## Which share of Pb replaced by Si gives PbO2 (rutile) the band gap we want?

Using LDA in GPAW, we search for the share of Pb replaced by Si at which the band gap of PbO2 (rutile) equals 0.70 eV within 0.30 eV. The crystal structures had been relaxed with r2SCAN before these calculations. You can only run the calculation at the following settings: 0, 50, 75 and 100 %.

Our first run is at 100 %. The result is 5.54 eV. Our first run sat at the end of the range of settings, and its value came out too high. Only settings on one side remain, so we try 50 % next, which gives 0.67 eV. With 0.67 eV at 50 %, the target of 0.70 eV is met after two runs.